# Finding the pressure that gives NiPtSiGe (Pm) the volume per atom I want

Which pressure brings the volume per atom of NiPtSiGe (Pm) to 13.581 Å³, within 0.030 Å³, can be answered with PBEsol calculations in Quantum ESPRESSO 7.5, and that is what was done here. The choice is restricted to 0, 2.5, 5 and 7.5 GPa, since those are the only settings at which runs can be made.

Starting at 7.5 GPa, the calculation yields 13.417 Å³. Because pressure lowers the volume per atom, a result that is too low points toward 5 GPa. Running that setting gives 13.578 Å³. That meets the target within the tolerance, so we can stop here.